The 8 candidates are crystals of three elements, and the aim is a minimum direct gap of 1.447 eV within 0.100 eV. Calculations use r2SCAN in the unnamed code, one candidate per run.

Known volume per atom of the candidates, from previous calculations:

```
candidate         structure  volume per atom (Å³)
Ti3GeO8                Pmmm                  10.2
MgCd4Te5                R3m                  35.0
KBiTe2                 R-3m                  37.2
Pb4Se3S               P-6m2                  35.1
NaNbO3     cubic perovskite                  12.3
MgSiN2               Pna2_1                  10.6
Sc2Ge2O7               C2/m                  12.5
Hf2N2O                 C2/m                  11.8
```

Among crystals of three elements, a larger volume per atom has mostly gone with a smaller minimum direct gap in earlier results. The choice is guided by this. First candidate: MgSiN2. Result: 5.178 eV. Above target, so the next candidate has a larger volume per atom: Pb4Se3S at 35.1 Å³, giving 1.461 eV. This crystal matches the target, so the search is stopped. Total: two runs.